The aim is to find which of 13 crystals that contain strontium has a formation energy of −2.1829 eV/atom to within 0.1000 eV/atom. Candidates are taken one at a time and calculated with PBE in GPAW 26.7.0.

The table below gives the volume per atom for each candidate, taken from earlier calculations.

| candidate | structure | volume per atom (Å³) |
|---|---|---|
| SrCuF3 | P2/m | 21.525 |
| SrZrHfPbO6 | I-4 | 14.194 |
| Sr2Zr2Bi3Cl3 | Amm2 | 33.087 |
| Sr2HfTiO6 | Pmm2 | 13.497 |
| SrCa2MgPb2 | Pmn2_1 | 34.559 |
| Sr3Ti2SnO9 | P4/mmm | 12.777 |
| SrInP | P-6m2 | 27.522 |
| Sr2ZrHfO6 | Fm-3m | 14.405 |
| SrCa3S4 | Pm-3m | 24.583 |
| Sr2ScBiO6 | P4/mmm | 14.550 |
| BaSrTi2O6 | Cm | 12.878 |
| Ba3Sr3Pb2S2 | P-4m2 | 40.879 |
| SrSnO2 | R3m | 19.341 |

In crystals that contain strontium, as earlier results show, the formation energy is mostly higher when the volume per atom is larger. This served as our guide in the search.

Our first candidate, Sr2HfTiO6, gives a formation energy of −3.1933 eV/atom.

The result is below the target. We therefore pick SrCuF3, whose volume per atom is larger at 21.525 Å³, and obtain −2.6226 eV/atom.

A linear estimate from the last two results gives a volume per atom of about 27.710 Å³. The closest remaining candidate is SrInP, at 27.522 Å³. It gives −0.5032 eV/atom.

The next candidate is chosen with a straight line through the last two results, which meets the target at a volume per atom of about 22.769 Å³. This is closest to SrCa3S4 (24.583 Å³), which gives −2.1417 eV/atom.

This is within the tolerance of the target value, so this crystal is the one we wanted and no further candidates need to be checked.